### Adjustment of biaxial strain in the (11-20) plane to reach a target band gap in ZnCdSeS (P3m1)

For ZnCdSeS (P3m1), the biaxial strain in the (11-20) plane is sought at which the band gap equals 1.32 eV within a tolerance of 0.03 eV. The band gap is calculated with GLLB-SC using GPAW. All calculations used structures that had previously been relaxed with r2SCAN. Calculations are available only at -1.5, 0, +1.5 and +3 %.

At 0 %, the starting point, the calculation gives 1.79 eV.

The value is too high, and one run alone does not indicate the direction of change. A second run at +3 % is therefore made, giving 1.31 eV. This is within the tolerance of the target, and the search ends here.